Our aim was to tune the pressure until the mean nearest-neighbour distance of CoRuSi4 (R-3m) came within 0.01 Å of 2.28 Å. All runs were done in VASP 6.6.1 with PBEsol. Our choice was restricted to the settings we could actually run, which were 0, 4, 8 and 16 GPa.

The first run, at 0 GPa, gives 2.33 Å. Our current value is too high. From physics we expect that pressure usually brings the atoms closer together. Following that, we chose 8 GPa, and it gave 2.30 Å. Drawing a straight line through the last two results puts the target near 13.3 GPa, so we ran the closest available setting, 16 GPa, and got 2.28 Å. This meets the target: at 16 GPa, the value is 2.28 Å, which is close enough to 2.28 Å. We needed three runs in total.